Finding a crystal with a set elastic constant C11 among crystals of three elements

Among 16 crystals of three elements, we looked for an elastic constant C11 of 281 GPa to within 10 GPa, calculating one candidate at a time with PET-OMat-S in UPET 0.3.1. From earlier calculations we had the following values of mean nearest-neighbour distance for the candidates.

| candidate | structure | mean nearest-neighbour distance (Å) |
|---|---|---|
| B6Sb5As | P3m1 | 2.2293 |
| Hf4Pt7Ge6 | Im-3m | 2.6833 |
| GdGa8Ru4 | I4/mmm | 2.6546 |
| Si5Sn3C4 | P3m1 | 2.0661 |
| In4CoPd | P4/mmm | 2.7134 |
| LiIrS2 | P-3m1 | 2.4696 |
| Li2InPt | F-43m | 2.7627 |
| Fe4CoNi3 | P4mm | 2.4707 |
| VFe5Co4 | P4/mmm | 2.4625 |
| Si3Pb2C5 | P3m1 | 1.9865 |
| Ge2SnPb | R3m | 2.7191 |
| HfZnGa | P-62m | 2.6740 |
| PdWSi | P-62m | 2.4521 |
| CoNi2Pt2 | R3m | 2.5656 |
| Fe3Ge2Pb | P6/mmm | 2.5173 |
| Cd2TeSe | R3m | 2.7343 |

Earlier results for crystals of three elements showed that those with a larger mean nearest-neighbour distance mostly have a lower elastic constant C11. This guided the choice of candidates.

First calculated was Cd2TeSe, with an elastic constant C11 of 62 GPa.

The value was below the target. We moved to a smaller mean nearest-neighbour distance and took Si5Sn3C4 (2.0661 Å), which gave 160 GPa.

This was too low, so a crystal with a smaller mean nearest-neighbour distance came next: Si3Pb2C5, whose mean nearest-neighbour distance is 1.9865 Å. It gave 276 GPa.

The result was within the tolerance, and the search ended with this crystal.